**Effective electron mass among crystals that contain germanium**

Search among 9 crystals that contain germanium for an effective electron mass of 0.49 mₑ, within 0.01 mₑ. Each effective electron mass is calculated separately, with PBE in GPAW. The crystal structures were relaxed beforehand with a different method, rev-vdW-DF2.

We start from known values. Earlier calculations give the following band gap for the candidates:

| candidate | band gap (eV) |
|---|---|
| Ge2IN (Pmn2_1) | 0.8 |
| MgGeO2 (Cmc2_1) | 1.8 |
| ScGe2SbTe5 (P3m1) | 0.4 |
| GeO (Pmn2_1) | 1.2 |
| Ge3SnSe4 (Cm) | 0.7 |
| Ge6Sn2Se5S3 (Pm) | 0.8 |
| CdGe2Cl6 (P-3m1) | 2.6 |
| GePbO2 (Cmc2_1) | 1.5 |
| Ge2BrN (Pmn2_1) | 0.8 |

Earlier data on crystals that contain germanium help here. Those with a larger band gap tend to have a larger effective electron mass. So the band gap points to the next candidate.

1. MgGeO2 is calculated first. It gives 0.41 mₑ.
2. The result is below the target. So the next pick is CdGe2Cl6, with a larger band gap of 2.6 eV. It gives 0.49 mₑ.

This is the crystal that was sought.